We determine the biaxial strain in the (0001) plane at which the density of GeC (wurtzite) reaches 6.086 g/cm³ to within 0.010 g/cm³, using PBEsol calculations in VASP. Runs are available exclusively at -2.25, -1.5, -0.75 and 0 %, and no intermediate settings were examined.

A first run is performed at 0 % and gives 5.922 g/cm³. The present value is too low. Because stretching a crystal usually lowers its density, the appropriate next setting is -0.75 %, and this yields 6.003 g/cm³. The last two runs, joined by a straight line, indicate a setting of about -1.52 %. The nearest available choice is -1.5 %, returning 6.084 g/cm³. This value meets the target within the tolerance, and no further calculations are required.

For reference, the complete set of runs is given below in order of execution.

```
strain (%)  density (g/cm³)
0                     5.922
-0.75                 6.003
-1.5                  6.084
```